**The electron affinity of films with (11-20) faces and a search for a chosen value**

In this part I wanted to find out which of 9 films with (11-20) faces has an electron affinity of 4.059 eV, within 0.050 eV. I calculated the electron affinity for one candidate at a time with PBE in VASP. The atomic positions and cell shapes come from a relaxation that I had done before with PBEsol. For each candidate, the band gap is known from earlier calculations, as shown in the following table.

| candidate | crystal structure | film | band gap (eV) |
|---|---|---|---|
| InBAsP(11-20) | P3m1 | 7.4 Å | 0.7 |
| ScGaN2(11-20) | R3m | 9.9 Å | 1.7 |
| Si2Ge(11-20) | P3m1 | 3.9 Å, H-capped | 2.1 |
| AlBP2(11-20) | P3m1 | 7.0 Å | 1.2 |
| GePb2C(11-20) | R3m | 4.0 Å | 0.5 |
| CdSiN2(11-20) | R3m | 4.7 Å | 0.6 |
| Pb2TeSe(11-20) | R-3m | 4.4 Å | 1.3 |
| SiGe2Sn(11-20) | R3m | 8.2 Å, H-capped | 1.0 |
| GaAlAs2(11-20) | R3m | 16.1 Å | 0.9 |

Earlier results for films with (11-20) faces show that those with a larger band gap mostly have a smaller electron affinity. I used this to guide my choice.

The search started with Si2Ge(11-20), whose electron affinity turned out to be 2.896 eV. Because the result was too low, I looked for a smaller band gap and chose AlBP2(11-20) at 1.2 eV. I got 4.071 eV. I took this crystal as the answer, having made two runs.